The task is to find, among 12 cadmium-doped crystals, a crystal whose change in volume per atom is 1.755 % to within 0.200 %. I run r2SCAN calculations in VASP for one candidate after another.

Earlier calculations give the distance to the site's neighbours of each candidate, listed in the table below.

| candidate | crystal structure | defect | mean distance to neighbours (Å) |
|---|---|---|---|
| ZnGa2S4 | I-4 | Cd-doped, cell of 35 atoms | 2.5223 |
| AlInSbP | P3m1 | Cd-doped, cell of 36 atoms | 2.6777 |
| Ni3Pb2S2 | R-3m | Cd-doped, cell of 28 atoms | 2.8391 |
| Ca2Cu6P5 | I4/mmm | Cd-doped, cell of 26 atoms | 3.0290 |
| Al2InN3 | P3m1 | Cd-doped, cell of 36 atoms | 2.2410 |
| ScInCu2 | Heusler | Cd-doped, cell of 32 atoms | 2.7498 |
| AlGa3SbAs3 | Amm2 | Cd-doped, cell of 32 atoms | 2.6320 |
| BAs | zinc blende | Cd-doped, cell of 54 atoms | 2.3921 |
| Ga3In3As5P | Pmm2 | Cd-doped, cell of 24 atoms | 2.5839 |
| Ca3PbO | Pm-3m | Cd-doped, cell of 40 atoms | 3.4259 |
| BN | zinc blende | Cd-doped, cell of 54 atoms | 1.9401 |
| ZnSnO3 | R3c | Cd-doped, cell of 40 atoms | 2.1581 |

Within cadmium-doped crystals, the earlier data show that a larger distance to the site's neighbours usually means a smaller change in volume per atom. This guides which crystal I look at next.

For Cd-doped Ca3PbO, the first crystal I calculate, the result is 0.116 %. That is too low, so I turn to a crystal with a smaller distance to the site's neighbours: Cd-doped Ni3Pb2S2, whose distance to the site's neighbours is 2.8391 Å. It gives -1.051 %. The result for Cd-doped Ni3Pb2S2 moved away from the target, against the rule of thumb, so the distance to the site's neighbours is not all that counts. I carry on with the search. To bring the value up, I go to a crystal with a smaller distance to the site's neighbours: Cd-doped Al2InN3 (2.2410 Å). It gives 2.533 %. A straight line through the last two results puts the target at a distance to the site's neighbours of about 2.3708 Å. Of the crystals left, Cd-doped BAs comes nearest, with 2.3921 Å, and it gives 3.097 %. For Cd-doped BAs the result went against the rule of thumb and away from the target. This tells me that more than the distance to the site's neighbours matters, and I go on with the search. To bring the value down, I go to a crystal with a larger distance to the site's neighbours: Cd-doped AlInSbP (2.6777 Å). It gives -0.923 %. Fitting a straight line through the two latest results, I estimate a distance to the site's neighbours of about 2.4874 Å. No remaining crystal is closer than Cd-doped ZnGa2S4, with 2.5223 Å, which gives 1.780 %. This is the crystal I was looking for, so the search ends here.